One candidate at a time, PBE+D3(BJ) calculations in the unnamed code give the electron affinity of 9 sheets that contain iodine, until one reaches 3.79 eV within 0.07 eV. Each candidate's band gap, as obtained in earlier calculations, is given in the table.

```
candidate,form,band gap (eV)
CaPb3I8,single layer,2.797
SrIF,single layer,4.612
CaCdI4,4 layers,2.357
BiSbS2I2,single layer,1.629
NbI2O,single layer,0.820
CrI3,single layer,1.280
MgCdI4,4 layers,2.272
PbI2,2 layers,2.451
LaYI2O2,single layer,3.577
```

The choice is guided by earlier results for sheets that contain iodine: where the band gap is larger, the electron affinity is mostly smaller.

The first candidate is CrI3, with an electron affinity of 4.39 eV.

Too high, so we move to a larger band gap: MgCdI4, with 2.272 eV, gives 3.96 eV.

Linear estimation from the last two results suggests a band gap near 2.664 eV. Among the remaining crystals, CaPb3I8 with 2.797 eV is closest and gives 3.56 eV.

A straight line through the last two results puts the target at a band gap of about 2.495 eV. Of those left, PbI2 comes nearest (2.451 eV) and gives 3.80 eV.

This lies within tolerance, so this crystal is the one sought.